Screening crystals of three elements for a target elastic constant C44

The question is which of 14 crystals of three elements has an elastic constant C44 of 50.7 GPa, within 2.0 GPa. The elastic constant C44 is calculated one candidate at a time with PET-MAD-S 1.6 in UPET 0.3.1.

For each candidate, the volume per atom is already available from earlier calculations. These values are collected in the following table.

| candidate | volume per atom (Å³) |
|---|---|
| HgPbBi2 (P3m1) | 39.951 |
| AlAuSn2 (P-3m1) | 23.058 |
| In2BrF (P4/mmm) | 29.855 |
| Ru3SiGe4 (P3m1) | 17.625 |
| In5Sb4As (R3m) | 33.588 |
| AlCu2Ag (R-3m) | 13.552 |
| Mg4GaSb (R-3m) | 24.008 |
| CrWO6 (P4/mmm) | 12.731 |
| Al3InSb4 (P-4m2) | 30.817 |
| LiIn2Cu (F-43m) | 18.342 |
| KYS2 (R-3m) | 25.915 |
| CuAuSn (R-3m) | 19.116 |
| ZnPb2Se3 (P-3m1) | 25.555 |
| CsRbBr2 (R-3m) | 45.154 |

Among crystals of three elements, a larger volume per atom mostly goes with a lower elastic constant C44. The search uses this rule to choose the next candidate. The first candidate is Ru3SiGe4. Its elastic constant C44 comes out as 28.8 GPa. The result falls short of the target. So we choose CrWO6, whose volume per atom is smaller at 12.731 Å³. Its result is 75.8 GPa. From a linear estimate through the last two points, the target lies at a volume per atom of about 15.345 Å³. AlCu2Ag, at 13.552 Å³, comes closest and returns 31.2 GPa. After three runs, the screening stops without a suitable crystal. The wanted volume per atom should lie between 12.731 Å³ and 13.552 Å³, given the results and the rule that guided the search. No candidate left to try falls inside this window. The nearest value came from AlCu2Ag, with 31.2 GPa.